## Looking through crystals of three elements for a set shear modulus

Here are 10 crystals of three elements. We want one whose shear modulus comes to 65.0 GPa, within 2.0 GPa. Candidates are calculated one after another with PBE in VASP.

The mean nearest-neighbour distance of every candidate is known from previous calculations. Here they are.

| candidate | structure | mean nearest-neighbour distance (Å) |
|---|---|---|
| ZrVSi2 | Pmmm | 2.653 |
| Ca3AsN | Pm-3m | 2.583 |
| AlIn2As3 | I-4m2 | 2.586 |
| RbHgCl3 | cubic perovskite | 2.903 |
| NbWO4 | Cmmm | 2.009 |
| ZrGeO4 | I-4m2 | 1.952 |
| GaIn4As5 | Imm2 | 2.605 |
| AlCoCu | I4mm | 2.458 |
| RbTaO3 | P4mm | 2.110 |
| CdPbAs2 | P-4m2 | 2.700 |

Earlier results for crystals of three elements show a pattern. Those with a larger mean nearest-neighbour distance mostly have a lower shear modulus. That helps steer the search.

The first candidate is ZrVSi2. Its shear modulus comes out at 51.8 GPa. The result is too low. The next pick is AlIn2As3, with a smaller mean nearest-neighbour distance of 2.586 Å. It returns 29.2 GPa. The result for AlIn2As3 moved away from the target, against the rule of thumb. So the mean nearest-neighbour distance is not all that counts. The search goes on. Because the result is too low, RbTaO3 is calculated next, as its mean nearest-neighbour distance of 2.110 Å is smaller. It gives 65.3 GPa. That result is close enough to the target of 65.0 GPa. The search ends with this crystal.